The question is which of 9 films that contain gallium has an ionisation energy of 5.295 eV, within 0.030 eV. The ionisation energy is calculated for one candidate at a time with r2SCAN in VASP.

Listed below is the mean nearest-neighbour distance of every candidate, as obtained in earlier calculations.

```
candidate,crystal structure,film,mean nearest-neighbour distance (Å)
Al3Ga2Sb5(11-20),R3m,4.3 Å,2.613
GaInP2(11-20),P3m1,4.0 Å,2.338
Al2Ga3As5(100),I-4m2,6.0 Å,2.439
Ga2SbP(11-20),P3m1,8.1 Å,2.405
Al2GaIn2P5(11-20),R3m,4.0 Å,2.329
GaCuTe2(110),I-42d,4.2 Å,2.533
GaCuS2(110),I-42d,7.5 Å,2.231
Al2GaAs3(11-20),P3m1,10.1 Å,2.437
GaIn2P3(010),Imm2,6.1 Å,2.446
```

In earlier results for films that contain gallium, the ionisation energy is mostly lower where the mean nearest-neighbour distance is larger. This is used to choose the next candidate.

The first candidate is Al2GaAs3(11-20), with an ionisation energy of 5.466 eV. Too high. Next comes GaCuTe2(110), whose mean nearest-neighbour distance is larger, at 2.533 Å, and its result is 5.137 eV. Drawing a straight line through the two latest results gives a mean nearest-neighbour distance of about 2.487 Å. Among the remaining crystals, GaIn2P3(010) (2.446 Å) is nearest, with a result of 5.228 eV. Too low. Next comes Al2Ga3As5(100), whose mean nearest-neighbour distance is smaller, at 2.439 Å, and its result is 5.398 eV. Based on the results so far and the selection rule, the crystal sought should have a mean nearest-neighbour distance between 2.439 Å and 2.446 Å. None of the candidates not yet tried lies there, so the search closes after four runs without a match. The closest computed value belonged to GaIn2P3(010): 5.228 eV.